Screening of crystals of space group I-4m2 for a target bulk modulus

Among 11 crystals of space group I-4m2, a crystal with a bulk modulus of 67.79 GPa, within 7.00 GPa, is sought. Candidates are calculated one after the other with SevenNet-l3i5 in SevenNet 0.13.0. For each candidate, the mean nearest-neighbour distance has been determined in earlier calculations. These values are collected in the table below.

| candidate | mean nearest-neighbour distance (Å) |
|---|---|
| Y2AsPO8 | 1.753 |
| ScTaSi2O8 | 1.713 |
| LuNbSi2O8 | 1.725 |
| CdHg2Te2Se | 2.809 |
| LaTaSi2O8 | 1.752 |
| In3As2P | 2.638 |
| Si2Ge3Sn | 2.469 |
| YTaSi2O8 | 1.732 |
| BaCoCuAs2 | 2.602 |
| BaMnCoAs2 | 2.579 |
| ZnCd2Se2S | 2.540 |

For crystals of space group I-4m2, it is known from earlier results that a larger mean nearest-neighbour distance mostly goes with a lower bulk modulus. Candidates are chosen with this in mind.

A first calculation was made for ZnCd2Se2S, giving 50.67 GPa. To bring the result up, a candidate with a smaller mean nearest-neighbour distance is needed. The next calculation is for Si2Ge3Sn, with a mean nearest-neighbour distance of 2.469 Å, and gives 67.42 GPa. With this result, the crystal sought is identified, and the search is stopped.